Our aim is a mean nearest-neighbour distance of 2.348 Å for ZnS (wurtzite), within 0.001 Å. The setting to vary is the biaxial strain in the (10-10) plane, and each run is a PET-OMat-S calculation in UPET. Runs can be done at -1, 0, +1 and +2 %, but not at any setting in between or beyond.

Our starting point is +1 %, which gives 2.361 Å. Physics helps here: stretching a crystal usually moves its atoms apart. As the current value is too high, we move to -1 %. The result is 2.348 Å. That falls close enough to 2.348 Å, and the search is done.